## Finding the pressure that gives HfGeO3 (Amm2) a chosen density

For HfGeO3 (Amm2), the question is which pressure brings the density to 7.26 g/cm³ within 0.02 g/cm³. Calculations with PBE in GPAW were used to find out. For this part of the report, the only settings that could be modelled were 0, 3, 6 and 9 GPa.

The first run, at 3 GPa, gives 7.11 g/cm³. It is known that pressure raises the density. As the result up to this point was too low, this pointed towards 6 GPa, which gave 7.27 g/cm³. This is within the tolerance, so the search ended here. If the runs are interpolated, a value of exactly 7.26 g/cm³ would occur at roughly 5.81 GPa.